## Finding the thickness of a film with (111) faces that gives Cu2O (Pn-3m) a chosen minimum direct gap

I wanted to know at which thickness of a film with (111) faces the minimum direct gap of Cu2O (Pn-3m) reaches 2.067 eV, within 0.010 eV. I answered this with calculations using HSEsol in VASP. The structures used here were relaxed beforehand with PBEsol. My runs can be set up at 4.9, 7.3, 9.8 and 12.2 Å and nowhere else.

At 12.2 Å, the first run gives 1.846 eV. My first run used a setting at one end of the range, and its value came out too low. That leaves only the settings on one side, so I ran 7.3 Å next. It gives 1.986 eV. The last step went the right way but not far enough, so I ran 4.9 Å, further on. It gives 2.063 eV. The result meets the target of 2.067 eV within the tolerance, so the search ends after three runs.

The table below lists all runs described above, in the order in which I made them.

| thickness (Å) | minimum direct gap (eV) |
|---|---|
| 12.2 | 1.846 |
| 7.3 | 1.986 |
| 4.9 | 2.063 |